The aim of this experiment is to find the biaxial strain in the (001) plane at which Sr2TiRuO6 (P4/mbm) has a density of 5.506 g/cm³, with a tolerance of 0.010 g/cm³. The runs use SevenNet-l3i5 in SevenNet. We can perform runs at -2, -1, 0, +1 and +2 %, but at no other settings.

Run 1 is made at +1 %. It gives 5.584 g/cm³. The value so far is too high. Since stretching a crystal usually lowers its density, the next run moves to +2 %, which gives 5.512 g/cm³. The result lies close enough to the target of 5.506 g/cm³, and the search stops after two runs.